**Share of Sn replaced by Ge required for a target band gap in Sn3Se4S2 (single layer)**

The share of Sn replaced by Ge that brings the band gap of Sn3Se4S2 (single layer) to 0.41 eV ± 0.04 eV is sought, using WC in SIESTA. All structures had been relaxed with PBEsol before these calculations. Permitted settings for the runs are 0, 33.3, 50 and 83.3 %. Intermediate values are not available.

At 33.3 %, the result is 0.56 eV. Above target, direction unknown. Next run at 83.3 %: 0.17 eV.

A straight line through the last two runs reaches the target near 53 %. The nearest available setting, 50 %, gives 0.39 eV. This is close enough to 0.41 eV. The search is complete.